Sought is the crystal among 13 crystals of space group Cmm2 with a transverse speed of sound of 0.8 km/s, within 0.1 km/s. The transverse speed of sound is calculated one candidate at a time with SevenNet-l3i5 in SevenNet.

Earlier calculations give the following values of volume per atom for the candidates.

```
candidate    volume per atom (Å³)
Mg2BiSb3O12                12.065
SiGeSn2O8                  10.650
HfGe2SnO8                  11.201
MnFe2NiB2                   9.096
Ba3Ti2SnO9                 13.845
Hf2SiGeO8                  10.724
ZrAg2PbTe4                 36.279
MnFe2CoB2                   8.899
HfTiTa2O8                  12.015
SiGePb2O8                  11.609
HfTiNb2O8                  12.056
Hf2TiNbO8                  12.163
Si2Ge3Sn2C                 21.967
```

The choice is guided by a trend seen in earlier results for crystals of space group Cmm2: as the volume per atom rises, the transverse speed of sound mostly falls.

1. For Si2Ge3Sn2C, the first candidate, the transverse speed of sound comes out as 2.3 km/s.
2. Too high. A larger volume per atom is chosen next, that of ZrAg2PbTe4 (36.279 Å³), which yields 0.8 km/s.

This crystal is therefore the one that was sought, and the search ends.